For Au (fcc), what biaxial strain in the (111) plane gives a volume per atom of 17.09 Å³ within 0.02 Å³? Calculations with EAM, done in LAMMPS, will tell us. Runs were not possible at arbitrary settings. We could use -1.5, -0.75, 0, +0.75 and +1.5 % and no others.

Our first calculation is at 0 %. The result is 16.98 Å³.

The result so far is too low. Since stretching a crystal usually gives it more volume, the next setting should lie on the side that corrects this, so we ran +0.75 %, which gave 17.08 Å³. This meets the target within the tolerance, and the search stops here. All together, two runs were made.